Aim: find among 13 crystals that contain manganese one whose formation energy is 0.36 eV/atom, within 0.07 eV/atom. Candidates are run one by one with PBEsol in VASP 6.6.1. Below, for each candidate, is its mean atomic mass, which is known beforehand.

\begin{tabular}{lrr}
\hline
candidate & structure & mean atomic mass (u) \\
\hline
Y2MnNiPb2 & P-4m2 & 117.64 \\
Ca2MnZnO6 & P4/mmm & 29.65 \\
Mn4FeCuO8 & F-43m & 33.37 \\
MnPd & WC type & 80.68 \\
Mn2FePd4Pt & Pmm2 & 98.31 \\
MnCo6Pt & Fm-3m & 75.45 \\
MnCu3 & Pmmm & 61.39 \\
MnAg2Sn & Heusler & 97.35 \\
Mn4Hg2TeSe5 & P3m1 & 95.28 \\
CaMnSeS & R3m & 51.51 \\
Mn2GaAu & P4/mmm & 94.14 \\
ZrMnC & I-4m2 & 52.72 \\
MnCrBi2 & Pnnm & 131.22 \\
\hline
\end{tabular}

Earlier results for crystals that contain manganese show that those with a higher mean atomic mass mostly have a higher formation energy, which guides the choice here.

Starting with MnPd: 0.09 eV/atom.

As the result is below the target, the next candidate should have a higher mean atomic mass. Mn2GaAu, at 94.14 u, comes out at -0.01 eV/atom.

The rule of thumb fails for Mn2GaAu, whose result is further off than before. So more than mean atomic mass is at work here. Carrying on. As the result is below the target, the next candidate should have a higher mean atomic mass. Y2MnNiPb2, at 117.64 u, comes out at -0.29 eV/atom.

Y2MnNiPb2 went the wrong way, contrary to the rule of thumb. Clearly mean atomic mass does not settle the matter on its own, and we carry on. Since that is too low, MnCrBi2 is run next for its higher mean atomic mass (131.22 u). It gives 0.36 eV/atom.

That matches the target of 0.36 eV/atom. Search closed after four runs.